## Finding the share of Cu replaced by Zn that gives CaCu5 (P6/mmm) a target mean nearest-neighbour distance

The goal is the share of Cu replaced by Zn that brings the mean nearest-neighbour distance of CaCu5 (P6/mmm) to 2.5610 Å, within 0.0040 Å. We calculate with LDA in SIESTA. The data set contains runs at 0, 20, 60 and 80 % only.

At 20 %, the first calculation yields 2.5140 Å.

Since the value is too low and one run gives no direction, the next run goes to 0 %. It returns 2.4971 Å.

From a linear estimate through the last two points, the target lies near 76 %. We take 80 %, the nearest setting, and get 2.5757 Å.

The last two runs, joined by a straight line, point to about 65 %. The closest available setting, 60 %, gives 2.5597 Å.

This value falls within the tolerance of the target, so the search ends here after four runs.